The task is to find the biaxial strain in the (0001) plane at which AlGaInP3 (P3m1) has a minimum direct gap of 1.233 eV, give or take 0.009 eV. We use AM05 in VASP and try one setting after another. Only -2, -1, 0, +1 and +2 % are available as settings for the runs, and any answer must be chosen from among them.

A first run at 0 % gives us 1.141 eV. So far the result is too low. With only one point we do not know which way the setting should move, so a second run at +2 % follows, giving 0.988 eV. A straight line through the last two runs reaches the target at about -1.2 %. The nearest setting available is -1 %, and it gives 1.207 eV. The value moved toward the target without reaching it, so we take a further step to -2 %. The result is 1.254 eV. The target 1.233 eV lies between the results for -2 % and -1 %, which are neighbouring settings, yet neither result falls within the tolerance. The closer of the two is -2 %, with 1.254 eV. A straight line between the two results would reach the target at about -1.6 %.